**Locating the biaxial strain in the (001) plane that yields a desired volume per atom for LiZnAs (half-Heusler)**

This section locates the biaxial strain in the (001) plane at which the calculated volume per atom of LiZnAs (half-Heusler) equals 16.647 Å³, within 0.050 Å³. All runs use PBEsol in VASP. No setting other than -3, -2, -1 and 0 % can be sampled.

We start at 0 % and obtain 16.962 Å³. The value obtained so far is too high. It is known that stretching a crystal usually gives it more volume, so the search moves to −1 % and obtains 16.733 Å³.

The change was in the right direction but too small. Moving further, to −2 %, yields 16.506 Å³. Between the neighbouring settings −2 % and −1 %, the results enclose the target of 16.647 Å³ without either falling inside the tolerance. The best available value is 16.733 Å³, obtained with −1 %. Interpolating linearly, the target would be reached at about −1.4 %.